To find a minimum direct gap of 1.4 eV, within 0.2 eV, among 14 crystals that contain silicon, we calculate the minimum direct gap of single candidates in turn, with HSE06@PBE in GPAW. We did not relax the structures with the same method: that step had already been done with PBE.

The following table gives the mean atomic mass of all candidates, known before the search begins.

```json
[
  {"candidate": "SiC3O8 (P3m1)", "mean atomic mass (u)": 16},
  {"candidate": "Si5SnC6 (P31m)", "mean atomic mass (u)": 28},
  {"candidate": "HfCd2SiN4 (Pc)", "mean atomic mass (u)": 61},
  {"candidate": "Si13Ge3 (Cm)", "mean atomic mass (u)": 36},
  {"candidate": "Si3Sn (P3)", "mean atomic mass (u)": 51},
  {"candidate": "Si2CO6 (C2)", "mean atomic mass (u)": 18},
  {"candidate": "Si4BiSb3O14 (R-3m)", "mean atomic mass (u)": 41},
  {"candidate": "SiGe2SnO8 (P3)", "mean atomic mass (u)": 35},
  {"candidate": "Si3Ge4Sn (P-4m2)", "mean atomic mass (u)": 62},
  {"candidate": "ZrSiC2 (Cm)", "mean atomic mass (u)": 36},
  {"candidate": "RbInSiO4 (P6_3)", "mean atomic mass (u)": 42},
  {"candidate": "SiGe2 (C2/m)", "mean atomic mass (u)": 58},
  {"candidate": "Si3PbC4 (P3m1)", "mean atomic mass (u)": 42},
  {"candidate": "SiGeO4 (F-43m)", "mean atomic mass (u)": 27}
]
```

We let earlier results for crystals that contain silicon guide the choice. In those, a higher mean atomic mass mostly came with a smaller minimum direct gap.

1. Our first candidate, Si2CO6, has a minimum direct gap of 8.1 eV.
2. This is too high, so we turn to a crystal with a higher mean atomic mass: Si3Ge4Sn, whose mean atomic mass is 62 u. It gives 0.9 eV.
3. A linear estimate from the last two results points to a mean atomic mass of about 59 u. Of those left, SiGe2 is nearest at 58 u. It gives 1.4 eV.

This value is within the tolerance, so this crystal is the one we wanted.